To find the pressure that gives La2ScAl3O9 (Cmmm) a minimum direct gap of 2.54 eV (within 0.01 eV), I ran GPAW 26.7.0 with PBE at several settings. We can only run it at 0, 2, 4 and 8 GPa.

I began with a run at 0 GPa. It came out at 2.42 eV. The value from the first run was too low, and that run already used an extreme setting. So the search can only go one way. 2 GPa comes next and gives 2.45 eV. A straight line through the two latest results hits the target near 8.0 GPa. The nearest setting is 8 GPa, and there the result was 2.54 eV. This lies within the tolerance of the target. The search took three runs.

Below is each run I described, in the same order.

| pressure (GPa) | minimum direct gap (eV) |
|---|---|
| 0 | 2.42 |
| 2 | 2.45 |
| 8 | 2.54 |